Which of 14 crystals that contain strontium has an effective hole mass of 0.5 mₑ, within 0.1 mₑ? The candidates are calculated one by one with LAK in VASP. The calculations were performed on structures relaxed beforehand with r2SCAN. The band gap of each candidate is known from earlier calculations and is listed below.

| candidate | band gap (eV) |
|---|---|
| Sr3HfTi2O9 (P4/mmm) | 2.41 |
| SrAgSCl (P4/nmm) | 1.98 |
| BaSrTiSnO6 (Pmmm) | 3.32 |
| SrTiO3 (cubic perovskite) | 2.45 |
| BaSrZrTiO6 (Pmmm) | 2.91 |
| SrAl2SnO6 (I-42m) | 1.73 |
| Sr3Hf2SnO9 (P4/mmm) | 4.10 |
| SrTiAl2O6 (I-42m) | 1.81 |
| Sr3VPO8 (R3m) | 4.38 |
| SrZrAl2O6 (I-42m) | 3.32 |
| SrLi2Ta2O7 (I4/mmm) | 2.92 |
| Sr3AlAs3 (Cmce) | 1.46 |
| SrHf2Si6PbO18 (P312) | 4.56 |
| SrHfSi3O9 (P-6c2) | 5.22 |

For crystals that contain strontium, earlier results indicate that the effective hole mass is mostly larger where the band gap is larger. The choice of the next candidate follows this. The first crystal calculated is BaSrZrTiO6, with the result 1.4 mₑ. As the value exceeds the target, the next candidate is chosen with a smaller band gap. This is SrAl2SnO6 (1.73 eV), which yields 1.3 mₑ. The result lies above the target. Moving to a smaller band gap, the next candidate is Sr3AlAs3, at 1.46 eV, and it gives 0.6 mₑ. The search is complete, since this crystal meets the target, 0.5 mₑ.